Finding the thickness of a film with (100) faces that gives Cs2TiIBrCl4 (I4mm) a target band gap

The question is at which thickness of a film with (100) faces the band gap of Cs2TiIBrCl4 (I4mm) reaches 1.381 eV, within 0.010 eV. I answered it with PBE calculations in CP2K 2026.2. The crystal structures were relaxed beforehand with LDA, not with the method used for these values. You can't pick an arbitrary value here. Runs are possible only at 3.7, 7.4, 11.1 and 14.8 Å.

A first calculation at 14.8 Å comes out at 1.304 eV.

Since the opening run sat at an extreme of the available settings and fell short, there is only one direction left to go. The next choice is therefore 7.4 Å, which gives 1.579 eV.

The results at 7.4 Å and 14.8 Å fall on either side of the target. A run at 11.1 Å, between the two, gives 1.379 eV.

The result is within the tolerance around the target, which ends the search after three runs.